Screening films that contain titanium for a specified maximum atomic spin moment

Out of 11 films that contain titanium, I looked for one with a maximum atomic spin moment of 3.027 μB, within 0.100 μB. Each candidate was calculated in turn using r2SCAN in VASP. The geometries come from an earlier relaxation with PBE.

Values of the density of states near the Fermi level from earlier calculations are available for all the candidates and are listed in the table.

| candidate | crystal structure | film | DOS within 0.2 eV of the Fermi level (states/eV per atom) |
|---|---|---|---|
| ZrTiCoSi2(100) | I-4m2 | 3.8 Å | 0.47 |
| TiWO4(100) | Imm2 | 8.0 Å | 0.18 |
| ZrTiCrN3(010) | Imm2 | 8.8 Å | 0.28 |
| CaTiBePb2(100) | P4/nmm | 9.0 Å | 0.33 |
| TiCrN2(110) | P4/mmm | 8.4 Å | 0.29 |
| TiIn(11-20) | WC type | 9.3 Å | 0.65 |
| TiVO4(010) | Cmmm | 13.2 Å | 0.30 |
| YTiSi(100) | P4/nmm | 4.0 Å | 0.56 |
| TiV3Co3Si2(110) | – | 12 Å, Ti at the surface | 0.35 |
| Ti5Se2S3(11-20) | – | 8 Å, Se at the surface | 0.34 |
| Ti2CrN3(10-10) | P-3m1 | 10.4 Å | 0.39 |

Earlier results for films that contain titanium show that those with a higher density of states near the Fermi level mostly have a smaller maximum atomic spin moment, and this was used to guide the choice of candidates. The first candidate is YTiSi(100), and its maximum atomic spin moment comes out as 0.926 μB. Since the result is too low, I moved to TiCrN2(110), whose density of states near the Fermi level is lower at 0.29 states/eV per atom, and this gives 2.975 μB. The result is within the tolerance of the target, which means this is the crystal being looked for. The search took two runs.